We look for the biaxial strain in the (0001) plane at which TaVC2 (R-3m) has a volume per atom of 10.328 Å³, within 0.010 Å³, and run PBE calculations in VASP to find it. For this question, the data set offers runs at -0.5, 0, +0.5 and +1 % and nowhere else.

A first run at +0.5 % returns 10.252 Å³.

So far the result is too low. Because stretching a crystal usually gives it more volume, the next run uses +1 % and obtains 10.323 Å³.

With this result inside the tolerance, the search is complete.